Using VASP with LDA, the search determines the pressure at which the volume per atom of La2AlRuO6 (P4/mmm) equals 11.09 Å³, within a tolerance of 0.01 Å³. The available settings are 0, 1.5, 3 and 6 GPa, and runs at any other setting are not possible.

A first calculation at 0 GPa yields 11.16 Å³. The value obtained so far is too high. Because pressure lowers the volume per atom, the search moves to 3 GPa, which gives 11.02 Å³. The linear estimate from the last two runs is about 1.5 GPa. Taking the nearest available setting, 1.5 GPa, the calculation gives 11.09 Å³. The value is close enough to the target, and the workflow ends the search at this point.